The task is to find, among 9 crystals of space group Imm2 that contain oxygen, a crystal whose shear modulus is 37.28 GPa to within 3.00 GPa. The shear modulus is computed with MACE-MPA-0 in MACE 0.3.16, one crystal after another. Previous calculations have already given the formation energy of all candidates, summarised below.

| candidate | formation energy (eV/atom) |
|---|---|
| ZrHfTiSiO8 | −3.191 |
| K2La2Sb2O | −1.354 |
| MgZn6O7 | −1.738 |
| BaTiSnPbO6 | −2.374 |
| SiGe2SnO8 | −1.981 |
| AlGaIn2O6 | −2.118 |
| Zn6CdO7 | −1.497 |
| CdCu3Sn2O8 | −1.184 |
| Zn3SeO2 | −1.181 |

For crystals of space group Imm2 that contain oxygen, earlier results suggest a simple rule: a higher formation energy usually means a lower shear modulus. We let this rule steer the search. Our first candidate, K2La2Sb2O, gives 16.66 GPa. With the value too low, the next choice is MgZn6O7, which has a lower formation energy of −1.738 eV/atom and gives 42.34 GPa. Fitting a straight line to the last two results points to a formation energy of about −1.662 eV/atom. The nearest candidate left is Zn6CdO7 with −1.497 eV/atom, and we find 36.56 GPa. The search ends here, since this is the crystal we wanted.